The task is to pick from 12 crystals that contain lead the one whose shear modulus is 8 GPa, to within 2 GPa. Each candidate in turn is calculated with MACE-MPA-0, using MACE.

The volume per atom of every candidate is known from earlier calculations. The table lists them.

```
candidate          structure  volume per atom (Å³)
BaCa2PbS              P4/mmm                36.026
ZrAl2PbO6             P4/mmm                10.551
CoPb2TeSe2              P3m1                25.182
TiRuPb2O6             P4/mmm                12.682
SiSn2Pb7                 R3m                38.392
RbLaPb2O6             P4/mmm                15.743
Ge2SnPb                  R3m                30.322
BaZn3Pb2O6                C2                16.729
RbPbBr3     cubic perovskite                43.051
BaPb5                 P6/mmm                33.885
CrPbO4                  Cmmm                12.207
Si4Pb                  I-4m2                24.039
```

A guide for crystals that contain lead: when the volume per atom is larger, the shear modulus is mostly lower. Earlier results show this.

We start with Si4Pb, which gives 26 GPa. The result exceeds the target, so a larger volume per atom is needed. Ge2SnPb has 30.322 Å³ and gives 14 GPa. With a straight line through the last two results, we expect the target near a volume per atom of 33.463 Å³. We take BaPb5 (33.885 Å³) and get 11 GPa. The last two results, joined by a straight line, point to a volume per atom of about 37.448 Å³. Nearest among the remaining crystals is SiSn2Pb7, with 38.392 Å³. Its result is 7 GPa. The target was 8 GPa, and this crystal meets it. We stop after four runs.